# Searching point defects in crystals that contain arsenic for a target change in volume per atom

Which of 13 point defects in crystals that contain arsenic has a change in volume per atom of -3.6 %, within 0.2 %? We calculate the change in volume per atom candidate by candidate with PBE in VASP. Before the search starts, we list the distance to the site's neighbours of each candidate from earlier calculations.

```
candidate   crystal structure                      defect  mean distance to neighbours (Å)
BaTi2As2O              P4/mmm  La-doped, cell of 24 atoms                           3.8112
Ga6SbAs2P3               P3m1                    5.56% Fe                           2.3741
BaAgAs               P6_3/mmc  Mg-doped, cell of 24 atoms                           2.6494
Ga4Sb3As                  R3m   S-doped, cell of 32 atoms                           2.5905
Ga3In3As5P               P3m1                     6.67% C                           2.1706
GaInSbAs                  R3m                      25% Sn                           2.7350
SrZn2As2                P-3m1  Te-doped, cell of 30 atoms                           2.8669
Al4Sb2AsP               P-42m  Cd-doped, cell of 32 atoms                           2.7084
In4Sb3As                P-43m                      25% Sn                           2.8832
Ga3SbAs2                 P3m1  Si-doped, cell of 36 atoms                           2.4091
GaIn5As4P2                 Pm  Cd-doped, cell of 24 atoms                           2.6288
Ga4As3P                    Cm                    12.5% Si                           2.4320
Al3AsPN                  P3m1  Ge-doped, cell of 48 atoms                           2.4706
```

Among point defects in crystals that contain arsenic, a larger distance to the site's neighbours mostly goes with a larger change in volume per atom, according to earlier results. We use this to pick the next candidate.

The first candidate is Te-doped SrZn2As2, and its change in volume per atom comes out as 2.8 %.

Since the result is too high, we go to a smaller distance to the site's neighbours: Ga3In3As5P with 6.67% C, at 2.1706 Å, gives -3.5 %.

With its value inside the tolerance around the target of -3.6 %, this crystal completes the search after two runs.